### The Fermi velocity of TaC (rock salt) as a function of biaxial strain in the (001) plane

The aim here is to find the biaxial strain in the (001) plane that gives TaC (rock salt) a Fermi velocity of 9.66 ×10⁵ m/s, within 0.01 ×10⁵ m/s. I ran the calculations with PBEsol in the unnamed plane-wave code. Runs can be done at -0.5, 0, +0.5 and +1 % and at no other setting.

I started at 0 %, which gave 9.60 ×10⁵ m/s. The result lies below the target, but one run says nothing about the direction, so I added a run at +1 %. That gave 9.46 ×10⁵ m/s. Drawing a straight line through the last two results, I expected the target near -0.43 %. The closest setting I could use was -0.5 %, which gave 9.66 ×10⁵ m/s. Since this lies within the tolerance, no further runs were needed. The search took three runs in total.

The table below lists every run described above, in the order in which I made them.

| strain (%) | mean Fermi velocity (×10⁵ m/s) |
|---|---|
| 0 | 9.60 |
| 1 | 9.46 |
| -0.5 | 9.66 |